For CdTe (zinc blende), where does the volume per atom hit 33.2 Å³, to within 0.1 Å³, as we vary the uniaxial strain along z? We find out with LDA in the unnamed code. What we have to work with is a fixed set of settings, namely -3, -2.5, 0, +1, +2 and +2.5 %.

First we try +2 %. That gives 33.6 Å³. The value so far is too high, and since stretching a crystal usually gives it more volume, the next setting to try is +1 %, which gives 33.2 Å³. So we have hit the target of 33.2 Å³ within the tolerance, and it took two runs in total.